## Search among crystals of space group P4/mmm that contain nitrogen for a wanted density of states near the Fermi level

Among 12 crystals of space group P4/mmm that contain nitrogen, one with a density of states near the Fermi level of 0.38 states/eV per atom to within 0.02 states/eV per atom was sought. Candidates were calculated one at a time with PBE in the unnamed plane-wave code.

The mean nearest-neighbour distance of each candidate, known from earlier calculations, is listed in the following table.

```json
[
  {"candidate": "Zn2Co6BN", "mean nearest-neighbour distance (Å)": 2.0100},
  {"candidate": "Sc2CN", "mean nearest-neighbour distance (Å)": 2.2954},
  {"candidate": "ZrNbN2", "mean nearest-neighbour distance (Å)": 2.2536},
  {"candidate": "Ti2CN", "mean nearest-neighbour distance (Å)": 2.1433},
  {"candidate": "Mg6Zn2PN", "mean nearest-neighbour distance (Å)": 2.4139},
  {"candidate": "Mn6Zn2BN", "mean nearest-neighbour distance (Å)": 2.0794},
  {"candidate": "VMoN2", "mean nearest-neighbour distance (Å)": 2.1184},
  {"candidate": "TiTaN2", "mean nearest-neighbour distance (Å)": 2.1622},
  {"candidate": "ZrAlCN", "mean nearest-neighbour distance (Å)": 2.2239},
  {"candidate": "VRuN2", "mean nearest-neighbour distance (Å)": 2.1069},
  {"candidate": "In2CN", "mean nearest-neighbour distance (Å)": 2.3811},
  {"candidate": "TaNbN2", "mean nearest-neighbour distance (Å)": 2.2083}
]
```

The choice of candidates was guided by earlier results for crystals of space group P4/mmm that contain nitrogen, in which those with a larger mean nearest-neighbour distance mostly show a lower density of states near the Fermi level. First in line is Sc2CN, yielding 0.44 states/eV per atom. The value lies above the target. The search therefore moves to In2CN, whose mean nearest-neighbour distance of 2.3811 Å is larger, and obtains 0.48 states/eV per atom. Contrary to the rule of thumb, the value for In2CN lies further from the target, which indicates that the mean nearest-neighbour distance alone does not decide the outcome. As the value is above the target, Mg6Zn2PN is chosen next for its larger mean nearest-neighbour distance of 2.4139 Å, and it gives 0.38 states/eV per atom. This crystal is therefore the one sought, and the search ends here.